The pressure is sought at which In12CuAg2Au (Pmm2) has a lattice parameter c of 13.64 Å, with a tolerance of 0.01 Å. Calculations with PET-MAD-S 1.6 in UPET decide the question. Runs can be performed at 0, 0.5, 1 and 2 GPa, and at no other setting.

The search begins at 0.5 GPa, where the value obtained is 13.69 Å. It is known that pressure usually shortens the lattice parameters. With the present value too high, the next run uses 2 GPa and gives 13.53 Å. From the last two runs a linear estimate gives about 0.97 GPa, so the next run is at 1 GPa, the nearest setting to it. It returns 13.64 Å. The tolerance is met, and no further runs are needed. The search took three runs.